### A worked example: setting the volume per atom of KNi2Se2 (I4/mmm) through the pressure

Here the aim is to adjust the pressure until the volume per atom of KNi2Se2 (I4/mmm) comes within 0.09 Å³ of 18.84 Å³. Each run is a calculation with PBE in CP2K. The available settings are limited to 0, 1.5, 3 and 4.5 GPa, and the answer must be sought among these.

Our starting point is 0 GPa, which gives 20.75 Å³. The current value is too high. From physics we expect the following: pressure lowers the volume per atom. Following this, we continue with 1.5 GPa and obtain 19.98 Å³. We are still short of the target, although the direction is right. We therefore proceed to 4.5 GPa and find 18.85 Å³. With this result the target is met within the tolerance. In total the search required three runs.